**A worked search through crystals of three elements for a given band gap**

The question is which of 10 crystals of three elements has a band gap of 1.2 eV, within 0.2 eV. It is answered by calculating the band gap of the candidates one by one, with HSE06 in the unnamed plane-wave code. The structures were not relaxed in these calculations. They had already been relaxed with PBEsol.

The table below gives the known mean atomic mass of all candidates.

| candidate | mean atomic mass (u) |
|---|---|
| NbCrN2 (R-3m) | 43 |
| Mg2SeS (P-4m2) | 40 |
| KTaO3 (cubic perovskite) | 54 |
| Si2N2O (Cmc2_1) | 20 |
| TiNiO3 (R-3) | 31 |
| VTlO3 (Pbcm) | 61 |
| In5Sb2P3 (I-4m2) | 91 |
| ZrTiO4 (P2/c) | 34 |
| Pb5Te4Se (I4/mmm) | 163 |
| Nb2CS (Imm2) | 57 |

For crystals of three elements, the mean atomic mass and the band gap have mostly moved in opposite directions in earlier results: a higher mean atomic mass went with a smaller band gap. The next candidate is chosen on this basis.

1. To begin with, the band gap of Si2N2O is calculated. It is 6.5 eV.
2. A higher mean atomic mass should bring the value down, so In5Sb2P3 is chosen, with 91 u. Its result is 0.5 eV.
3. The result lies below the target. For this reason VTlO3 is taken next, as its mean atomic mass is lower (61 u). A value of 3.9 eV is obtained.

The search ends without a match. From the results obtained so far and the rule used to guide the search, the wanted crystal is expected to have a mean atomic mass between 61 u and 91 u, but none of the untried candidates falls in that range. The closest result, 0.5 eV, was obtained for In5Sb2P3.